The task: among 10 selenium-doped crystals, find one with a substitution energy of 3.01 eV, within 0.20 eV. Each candidate is calculated in turn with r2SCAN in the unnamed code. Below is the change in volume per atom of each candidate, taken from earlier calculations.

| candidate | crystal structure | defect | change in volume (%) |
|---|---|---|---|
| Ac2BrClO2 | P4mm | Se-doped, cell of 24 atoms | 1.377 |
| Nb4O5 | P4_2/nmc | Se-doped, cell of 36 atoms | 3.493 |
| BaZnSnSb2 | Cmc2_1 | Se-doped, cell of 30 atoms | -0.684 |
| Sr3Ti2O7 | I4/mmm | Se-doped, cell of 48 atoms | 3.833 |
| Cu2PS4 | I-42m | Se-doped, cell of 56 atoms | 0.227 |
| Ga4SnSb2Te | I-42m | Se-doped, cell of 32 atoms | -1.277 |
| MgZn3O4 | P3m1 | Se-doped, cell of 32 atoms | 4.691 |
| ZnO | wurtzite | Se-doped, cell of 36 atoms | 2.522 |
| La2CuO4 | I4/mmm | Se-doped, cell of 35 atoms | 4.099 |
| PbS | rock salt | Se-doped, cell of 32 atoms | 0.658 |

Earlier results for selenium-doped crystals show a trend. Those with a larger change in volume per atom mostly have a higher substitution energy. This guides the choice.

First up: Se-doped Cu2PS4, with a substitution energy of 2.66 eV. The value is below the target. Next is Se-doped PbS, with a larger change in volume per atom of 0.658 %. It gives 0.08 eV. The result for Se-doped PbS moved away from the target. The rule of thumb failed here. Change in volume per atom is not all that counts. The search goes on. Being too low, this calls for a candidate with a change in volume per atom that is larger. Se-doped Nb4O5, at 3.493 %, gives 5.69 eV. A straight line through the last two results puts the target at a change in volume per atom of about 2.139 %. Of those left, Se-doped ZnO comes nearest, at 2.522 %. It gives 5.08 eV. That is too high. So a crystal with a smaller change in volume per atom comes next: Se-doped Ac2BrClO2, whose change in volume per atom is 1.377 %. It gives 3.14 eV. Close enough. This is the crystal with a result near 3.01 eV, and no more candidates are needed.